## Which strain along [110] under uniaxial stress gives BaSrHfSnO6 (F-43m) the band gap I wanted

The question is at which strain along [110] under uniaxial stress the band gap of BaSrHfSnO6 (F-43m) reaches 3.978 eV, within 0.007 eV. I answered it with PBEsol calculations in PySCF 2.15.1. Keep in mind that I can only compute at -0.75, 0, +0.75 and +1.5 %.

I started at -0.75 % and got 3.994 eV.

With the first run placed at one end of the range of settings and its result too high, all remaining candidates lie on a single side. Among them, +0.75 % comes next, and it gives 3.907 eV.

Since -0.75 % and +0.75 % bracket the target, the next run was at 0 %, between the two. That gives 3.961 eV.

Neither -0.75 % nor 0 % is within the tolerance, although 3.978 eV lies between their results and there is no setting in between. -0.75 % is the closest, giving 3.994 eV. Linear interpolation gives about -0.39 % for the target.

I've put every run from above into the table below, in chronological order.

```
strain (%)	band gap (eV)
-0.75	3.994
0.75	3.907
0	3.961
```